Among 9 crystals that contain phosphorus, one with a minimum direct gap of 1.681 eV, within 0.040 eV, is sought. Calculations use PBEsol in Quantum ESPRESSO 7.5, for one candidate at a time.

Earlier calculations give the formation energy of each candidate. The table lists these values.

```
candidate	structure	formation energy (eV/atom)
Mg3Zn3P4	P-43m	-0.25
Al2Ga4SbAs4P	C2	-0.32
Al3Ga2InP6	Cm	-0.45
K2PNO6	Pm	-1.59
B4AsP3	I-42m	-0.33
Al4GaInP6	P3m1	-0.47
In3BP4	P-43m	-0.07
Al5SbAs2P2	Imm2	-0.40
BaMg2AsP	P3m1	-0.95
```

Among crystals that contain phosphorus, earlier results link a higher formation energy to a smaller minimum direct gap in most cases. This guides the search. First comes Al5SbAs2P2. Its result is 0.957 eV. Too low. The next candidate should have a lower formation energy. BaMg2AsP, at -0.95 eV/atom, gives 1.676 eV. This is the crystal that was sought.